### Tuning the formation energy of Ga2S3 (Cc) by share of Ga replaced by In

For Ga2S3 (Cc), we want the share of Ga replaced by In at which its formation energy equals -0.818 eV/atom within 0.004 eV/atom. Runs with r2SCAN in VASP settle this. Only the settings 0, 25, 50, 75 and 100 % were available for the calculations.

The first run, at 75 %, gives -0.746 eV/atom. That is too high, and one run does not tell us which way to go, so a second run follows at 50 %. It gives -0.768 eV/atom. The direction was right, the step too small. At 25 %, further on, the result is -0.795 eV/atom. From the last two runs, a linear estimate gives about 4 %. We take the nearest available setting, 0 %, and obtain -0.821 eV/atom. The result is within the tolerance, so the search is complete after four runs in total.

All of the runs described above are gathered in the table that follows, in the order they were made.

```
share replaced (%)  formation energy (eV/atom)
75                                      -0.746
50                                      -0.768
25                                      -0.795
0                                       -0.821
```